The question was which of 11 films that contain titanium has a density of states near the Fermi level of 0.56 states/eV per atom, within 0.02 states/eV per atom. I calculated the density of states near the Fermi level one candidate at a time with PBEsol in the unnamed plane-wave code. I have listed the mean nearest-neighbour distance for every candidate below, as known from earlier calculations.

```
candidate           crystal structure                     film  mean nearest-neighbour distance (Å)
ZrTiSn2(100)                   Pmn2_1                    8.5 Å                                2.805
Ti3CN2(100)                      C2/m                    9.0 Å                                2.038
TiO(10-11)                          –    7 Å, O at the surface                                1.956
Ti2BC(100)                     P2_1/m                    4.4 Å                                2.005
TiAl2Co3(001)                       –  12 Å, Ti at the surface                                2.423
Ti2VSi2Ge(010)                      –    9 Å, V at the surface                                2.534
Ti4Al3(0001)                   P6_3/m                    9.0 Å                                2.710
Ti2VCN2(11-20)                   P3m1                    5.9 Å                                1.963
TiNbSi4(0001)                       –   9 Å, Ti at the surface                                2.559
Zr2Ti3W5C10(11-20)                  –   8 Å, Zr at the surface                                2.084
TiSi2(001)                       Fddd                   12.8 Å                                2.506
```

Earlier results for films that contain titanium show that those with a larger mean nearest-neighbour distance mostly have a higher density of states near the Fermi level as well, so I used that to guide the choice.

First up was ZrTiSn2(100), with a result of 0.85 states/eV per atom. That is too high, so the next candidate needed a smaller mean nearest-neighbour distance: TiAl2Co3(001), with 2.423 Å. It gave 0.98 states/eV per atom. The result for TiAl2Co3(001) moved away from the target, against the rule of thumb, so the mean nearest-neighbour distance is clearly not all that counts. With the result too high, TiO(10-11) came next because of its smaller mean nearest-neighbour distance (1.956 Å). It gave 0.55 states/eV per atom. That matches the target of 0.56 states/eV per atom, so the search among the crystals ended here after three runs.